Tuning the minimum direct gap of W4Se7S (Pm) through the biaxial strain in the (001) plane

Using PBE+D3(BJ) in GPAW, we search for the biaxial strain in the (001) plane at which the minimum direct gap of W4Se7S (Pm) equals 1.15 eV to within 0.01 eV. In answering this, we are restricted to the settings at which a run can be made, namely -1, -0.5, 0, +0.5 and +1 %.

Starting at 0 %, we obtain 1.08 eV.

That lies below the target. With only one run we do not yet know which way to move, so we add a run at +0.5 %, which yields 1.11 eV.

If we draw a straight line through the last two results, it meets the target at roughly +1.17 %. We therefore run at +1 %, the closest setting available, and obtain 1.14 eV.

That falls within the tolerance, so no further runs are needed, and the search is complete after three runs.

For reference, the runs discussed above are gathered in the following table in the order in which they were made.

| strain (%) | minimum direct gap (eV) |
|---|---|
| 0 | 1.08 |
| 0.5 | 1.11 |
| 1 | 1.14 |